For Ga7InSe7S (P3m1), the biaxial strain in the (0001) plane is varied until the volume per atom is within 0.05 Å³ of 25.42 Å³. The runs use r2SCAN+D3(BJ) in VASP. No runs can be made at settings other than 0, +1, +2 and +3 %.

Starting at +1 %, the result is 25.04 Å³. The value so far is too low. Since stretching a crystal usually gives it more volume, the next setting is +2 %, which gives 25.39 Å³. The value falls inside the tolerance, which ends the search.